Which biaxial strain in the (001) plane gives SiGe3O8 (Cmmm) the band gap I want

Goal: a band gap of 2.989 eV for SiGe3O8 (Cmmm), within 0.008 eV, by adjusting the biaxial strain in the (001) plane. Calculations: r2SCAN, VASP 6.6.1. I have 0, +0.5, +1 and +1.5 % to choose from when setting up runs, and nothing in between.

I started at 0 %, which gives 3.106 eV.
Since the starting setting was already an extreme one and the result was too high, I could only move in one direction. The next run, with +1 %, gives 2.991 eV.
The target of 2.989 eV is met within the tolerance, and the search stops.